In this section I look for the biaxial strain in the (001) plane that brings the minimum direct gap of Cs2IBrO6 (Cm) to 2.596 eV, within 0.020 eV, with calculations done in SIESTA at the revPBE+D3(BJ) level. Only the settings -3, -2, -1 and 0 % were available for the runs.

At 0 %, the first calculation gives 2.696 eV. Run one used an end setting and came out too high. That leaves settings on one side only. Next is -2 %, which gives 2.543 eV. A straight line through the last two runs reaches the target at about -1.3 %, so the next run was made at the nearest available setting, -1 %, which gives 2.627 eV. Neither -2 % nor -1 % meets the tolerance, although the target of 2.596 eV lies between their results and the two settings are neighbours. The closest result is 2.627 eV, from -1 %. Drawing a straight line between both results gives about -1.4 % for the target.